The strain along [001] under uniaxial stress at which the density of CrCoGe2 (P2_1) attains 8.093 g/cm³, within 0.005 g/cm³, was located by means of PET-OMat-S calculations in UPET. Runs are available at -3, -2, -1 and 0 % and at no other settings.

The first run was performed at 0 % and gave 8.064 g/cm³. The value obtained so far was too low. Since stretching a crystal usually lowers its density, the next run used -1 %, which gave 8.095 g/cm³. The result is within the tolerance, and no further runs were needed. In total the search took two runs.